We want to find which of 10 crystals that contain antimony has an effective hole mass of 1.62 mₑ, within 0.06 mₑ. We calculate the effective hole mass for one candidate at a time with rev-vdW-DF2 in VASP. The table below lists the band gap for each candidate, taken from earlier calculations.

| candidate | structure | band gap (eV) |
|---|---|---|
| InSbSe | Pm | 0.71 |
| WSiSb2O8 | Pm | 1.96 |
| GeBiSbTe4 | P2/m | 0.37 |
| Ga3SbTe4Se2 | Pm | 0.32 |
| ScSbO3 | P4mm | 0.62 |
| Sc2GeSb2Se7 | P-3m1 | 0.41 |
| Ge3Sb2O9 | P6_3/m | 2.92 |
| GeBi2Sb2I2 | R-3m | 0.30 |
| SbAs3Se6 | Pmc2_1 | 0.42 |
| Sb4Se3S3 | Pmc2_1 | 0.85 |

Earlier results for crystals that contain antimony show that those with a larger band gap mostly have a larger effective hole mass. I use this to guide the choice.

1. The first candidate is GeBiSbTe4, and its effective hole mass is 0.07 mₑ.
2. To raise the result, we look for a crystal with a larger band gap. Ge3Sb2O9, at 2.92 eV, gives 1.58 mₑ.

The result falls within the tolerance, so this is the crystal the search is after.